## Determining the share of W replaced by Mo needed for a given band gap of W2SeS3 (single layer)

Here the aim is to adjust the share of W replaced by Mo until the band gap of W2SeS3 (single layer) comes within 0.006 eV of 1.637 eV. Each run is a calculation with r2SCAN in GPAW. In the present case, a calculation can be run at 0, 25, 50, 75 and 100 % only.

To begin with, we try 25 %, and the result is 1.746 eV. We are above the target, and from one result we cannot yet tell the direction. We therefore calculate at 50 % as well, with the result 1.671 eV.

We moved the right way, but not far enough. The next run is therefore at 100 %, further on, and gives 1.623 eV. A linear estimate from the last two runs places the target near 85 %. The closest setting we can use is 75 %, and there the result is 1.639 eV. The result meets the target of 1.637 eV within the tolerance, and no further runs are needed.